# Tuning the band gap of Ge3PbO8 (C2/m) by strain along [010] under uniaxial stress

Target: a band gap of 1.07 eV for Ge3PbO8 (C2/m), with a tolerance of 0.02 eV. The setting to vary is the strain along [010] under uniaxial stress, and the calculations use r2SCAN in VASP 6.6.1. The settings available for the runs are -1.6, -0.8, 0, +0.8 and +1.6 %, and no others.

First setting: +0.8 %. Result: 0.91 eV. Too low so far. To learn which way to move, we add a run at 0 %, which gives 0.99 eV. Following a straight line through the two latest results, the target should lie near −0.80 %. The run at −0.8 %, the nearest setting, gives 1.07 eV. That is within the tolerance, and the search ends after three runs.

All runs so far are collected in the following table, in chronological order.

| strain (%) | band gap (eV) |
|---|---|
| 0.8 | 0.91 |
| 0 | 0.99 |
| −0.8 | 1.07 |